Searching films that contain phosphorus for a given ionisation energy

This search runs through 15 films that contain phosphorus one by one. It stops at an ionisation energy of 6.03 eV, within 0.06 eV. All calculations use HSE06@PBE in GPAW. All crystal structures come from an earlier relaxation with PBE.

Each candidate has a band gap from earlier calculations. These are listed below.

```
candidate        crystal structure    film  band gap (eV)
AlGa2P3(010)                  Imm2  11.7 Å           1.87
Ga4As3P(010)                    Cm  10.1 Å           1.48
AlGa2InP4(010)                  Cm   5.9 Å           1.83
AlInP2(11-20)                  R3m  10.1 Å           1.78
AgPS3(110)                    C2/m  11.3 Å           2.66
MgSnP2(110)                  I-42d   8.4 Å           1.80
Al2GaInP4(010)                  Cm   7.9 Å           2.15
AlGa5P6(010)                    Cm  11.7 Å           1.84
B2PN(11-20)                   P3m1   4.3 Å           1.03
Li3P(11-20)               P6_3/mmc  10.6 Å           1.62
AlGa2As2P(010)                Imm2   4.0 Å           2.50
Ca4AsPI2(010)                 C2/m   6.5 Å           1.36
AlGaSbP(11-20)                 R3m   6.2 Å           0.70
Al2GaAsP2(010)                Imm2   5.9 Å           0.96
Al2GaIn2P5(010)                 Cm   4.0 Å           2.73
```

Earlier results cover films that contain phosphorus. In these, the ionisation energy is mostly higher where the band gap is larger. The search uses this as a guide. The search starts with AlGaSbP(11-20). The result is 5.35 eV. Too low. Ca4AsPI2(010), with a larger band gap of 1.36 eV, comes next. It yields 3.89 eV. The rule of thumb fails for Ca4AsPI2(010). The result moved away from the target. The band gap is only a partial guide. Since the result was too low, the search moved to Al2GaIn2P5(010), a crystal with a larger band gap of 2.73 eV. Its value was 6.13 eV. Fitting a straight line to the last two points gives a band gap of about 2.67 eV. AgPS3(110), at 2.66 eV, is the nearest match left. It yields 6.53 eV. AgPS3(110) breaks the rule of thumb. Its result lies further from the target. So the band gap is not all that counts. Since the value exceeds the target, the next candidate should have a smaller band gap. This is Al2GaInP4(010), at 2.15 eV, which yields 6.00 eV. This is the crystal sought. The search ends after five runs.